### Setting the uniaxial stress of Ta2Nb4CN2 (C2) through the choice of strain along [001] under uniaxial stress

Task: find the strain along [001] under uniaxial stress at which Ta2Nb4CN2 (C2) has a uniaxial stress of -1.8 GPa ± 0.4 GPa, using PBEsol in CP2K. Only -1, -0.5, +0.5 and +1 % are available as settings for the runs.

The run at +0.5 % comes first and returns 1.8 GPa.

The value so far is too high. Since more stretching needs more tensile stress, the next setting is -0.5 %, which gives -1.9 GPa. After two runs, the search ends at -0.5 % with -1.9 GPa, which meets the target of -1.8 GPa.